**Search among crystals that contain gold for a wanted density**

Among 9 crystals that contain gold, we looked for a crystal with a density of 19.8 g/cm³, within 0.6 g/cm³. Each candidate was calculated separately with PBE in VASP. The table below gives the mean atomic mass of every candidate, which was known beforehand.

<table>
<tr><th>candidate</th><th>structure</th><th>mean atomic mass (u)</th></tr>
<tr><td>In2Au3</td><td>P-3m1</td><td>164</td></tr>
<tr><td>PrAu2As3</td><td>P6/mmm</td><td>127</td></tr>
<tr><td>Au7Pt9</td><td>Fmm2</td><td>196</td></tr>
<tr><td>Mg4Au</td><td>Cmmm</td><td>59</td></tr>
<tr><td>ZnAu2</td><td>I4/mmm</td><td>153</td></tr>
<tr><td>Au2Os</td><td>P6/mmm</td><td>195</td></tr>
<tr><td>AuSi3</td><td>Cu3Au type</td><td>70</td></tr>
<tr><td>Mg4Au</td><td>P1</td><td>59</td></tr>
<tr><td>Lu3Au</td><td>Im-3m</td><td>180</td></tr>
</table>

We used a trend seen in earlier results for crystals that contain gold: a higher mean atomic mass mostly went with a higher density.

Mg4Au (P1) was taken first, and its density came out at 3.7 g/cm³. Since the value was too low, the next candidate had a higher mean atomic mass. This was Au7Pt9, with a mean atomic mass of 196 u, and it gave 19.7 g/cm³. With this result close enough to 19.8 g/cm³, the search among the crystals was complete.